For Al2InN3 (Cmc2_1), the share of Al replaced by Ga giving an effective hole mass of 0.31 mₑ, within 0.01 mₑ, was sought. The runs used PBEsol in the unnamed plane-wave code. Runs were available for 0, 25, 50, 75 and 100 %, and only for these.

The run at 50 % came first and yielded 0.45 mₑ.

The value was above the target. With one run only the direction was unknown, so 100 % was tried next, giving 0.31 mₑ. The result lay within the tolerance of the target, so no further runs were made.